Calculations with PBEsol in VASP are used to find at which biaxial strain in the (001) plane the strain normal to the plane of GeNi2O4 (spinel) comes to 0.7 %, within 0.2 %. The available settings are -1.6, -0.8, +0.8 and +1.6 %. No other settings can be run.

We start at +0.8 %. The result is −0.8 %. The last result is too low, and a crystal that is stretched in a plane usually gets thinner across it. The next setting is −1.6 %. It yields 1.7 %. Drawing a straight line through the last two results gives about −0.64 %. At −0.8 %, the nearest setting, the result is 0.8 %. The target is met within the tolerance, and the search is complete.